The biaxial strain in the (001) plane is sought at which Na2HgO2 (I4/mmm) has a volume per atom of 16.34 Å³ within 0.03 Å³. Each run is a PET-OMat-S calculation in UPET. Settings other than 0, +0.8, +1.6 and +2.4 % are not available.

The search begins at 0 %, giving 16.13 Å³. So far the value is too low, and stretching a crystal usually gives it more volume. This points to +1.6 %, which gives 16.60 Å³. By a straight line through the last two results, the target lies at about +0.71 %. Run at the nearest setting, +0.8 %: 16.36 Å³. This meets the target within the tolerance, and no further runs are needed.

The runs are given below in the sequence in which they were performed.

```
strain (%)  volume per atom (Å³)
0                          16.13
1.6                        16.60
0.8                        16.36
```